**Biaxial strain in the (001) plane needed to reach a target density for Li3Mg3Ag2 (Amm2)**

At which biaxial strain in the (001) plane does the density of Li3Mg3Ag2 (Amm2) reach 3.61 g/cm³, within 0.01 g/cm³? Calculations with PBEsol in VASP answer this. Runs are possible only at -1, 0, +1 and +2 %.

The search begins at 0 %, with a result of 3.57 g/cm³.
Next is -1 %, chosen because stretching a crystal usually lowers its density and the value so far is too low. It gives 3.60 g/cm³.
This falls within the tolerance, so the search for 3.61 g/cm³ ends with two runs.